# Finding the pressure that gives Cu2O (Pn-3m) a chosen volume per atom

Goal: a volume per atom of 12.512 Å³ for Cu2O (Pn-3m), within 0.030 Å³, by choosing the pressure. Method: r2SCAN, run in VASP. Only the settings 0, 2, 4 and 6 GPa are open to us.

The search starts at 0 GPa, which gives 12.864 Å³. So far the value is too high. We know that pressure lowers the volume per atom. The search therefore moves to 4 GPa. The result is 12.494 Å³. This falls within the tolerance. No further runs are needed.